For WBi2O6 (Aea2), the strain along [001] under uniaxial stress is sought at which the transverse strain equals 0.139 % within a tolerance of 0.030 %. The calculations are done with PBEsol in Quantum ESPRESSO. A run may be performed at each of the settings -1.6, -0.8, +0.8 and +1.6 %, but at no other setting.

Starting at +0.8 %, the calculation gives −0.133 %. With the value too low, the choice of the next setting follows from physics: a crystal that is stretched in one direction usually shrinks across it. The run at −0.8 % gives 0.143 %. The target is thus met within the tolerance, and the search concludes after two runs. An interpolation between the runs places the exact value of 0.139 % at about −0.777 %.